We search for the biaxial strain in the (100) plane that brings the minimum direct gap of LaLuTa2O8 (C2) to 4.006 eV, allowing 0.007 eV, using PBE in CP2K 2026.2. Before these calculations, all structures were relaxed with a different method, PBEsol. Calculations can be done at -3.6, -2.4, -1.2 and 0 % only, which sets the resolution of the answer.

A first run at -3.6 % yields 3.956 eV. Run one was made at the edge of the available settings. Its value was too low, which leaves settings on one side only. Setting -2.4 % comes next and gives 4.006 eV. That meets the target of 4.006 eV within the tolerance. The search ends after two runs.